# A search over the biaxial strain in the (001) plane for a given maximum atomic spin moment of Mn2AsCl (P4mm)

We wanted to find the biaxial strain in the (001) plane at which the maximum atomic spin moment of Mn2AsCl (P4mm) came to 3.98 μB, within 0.01 μB, and answered this with PBE calculations in PySCF 2.15.1. The calculations started from structures that had been relaxed with rev-vdW-DF2. The available settings were -1.2, 0, +1.2 and +2.4 %, and no calculations were made between or beyond them.

At 0 %, the first calculation gave 4.04 μB. As the first value was too high and its trend unknown, a second run was made at +2.4 %, which gave 4.16 μB. Treating the last two results as lying on a straight line gave an estimate of about -1.2 %, so the next run was made at -1.2 %, yielding 3.98 μB. The result was close enough to 3.98 μB, within the tolerance, and the search stopped here.